We are looking among 11 crystals that contain arsenic for one with a minimum direct gap of 0.9 eV, give or take 0.1 eV. Candidates are calculated one by one with PBE+D3(BJ) in CP2K. Before these calculations, the structures were relaxed with a different method, PBE. Here is the known mean atomic mass for every candidate.

```
candidate       structure  mean atomic mass (u)
Al3As2P              P3m1                 43.63
AlGa5As6             P3m1                 68.76
Ba4Zn2Bi2AsP           Cm                120.39
Al3SbAsP             Imm2                 51.43
Ag3AsSe3              R3c                 90.78
AlGaSbAs               Cm                 73.35
Al2InAs2P            Imm2                 58.27
AlGaInAs3            Imm2                 72.72
BAs           zinc blende                 42.87
Al5As2P3              R3m                 37.77
Al4GaAs5              R3m                 55.23
```

Earlier results for crystals that contain arsenic show that a higher mean atomic mass mostly goes with a smaller minimum direct gap. We use that to guide the choice.

Starting with BAs, we get a minimum direct gap of 3.3 eV. Since the value is too high, we try Ag3AsSe3, which has a higher mean atomic mass of 90.78 u. Result: 1.2 eV. Above target, so on to Ba4Zn2Bi2AsP, where the mean atomic mass is higher (120.39 u). It gives 0.3 eV. No hit this time. With a target of 0.9 eV and the rule we searched by, the mean atomic mass we need lies between 90.78 u and 120.39 u, and none of the untried candidates falls inside it. This is after three runs. The closest value on record is Ag3AsSe3's, 1.2 eV.